At which pressure does the mean nearest-neighbour distance of CoNiW4 (R-3m) reach 2.3880 Å, within 0.0020 Å? PET-OMat-S calculations in UPET 0.3.1 answer this. Calculations are available only at the following settings: 0, 3, 6 and 9 GPa.

Starting at 0 GPa, the value comes out as 2.4008 Å. Because pressure usually brings the atoms closer together and the value so far is too high, 6 GPa is the setting to try next. It gives 2.3774 Å. A linear estimate from the last two runs points to about 3.3 GPa. The closest setting available is 3 GPa, which gives 2.3890 Å. The value falls inside the tolerance around the target, 2.3880 Å, and the search ends.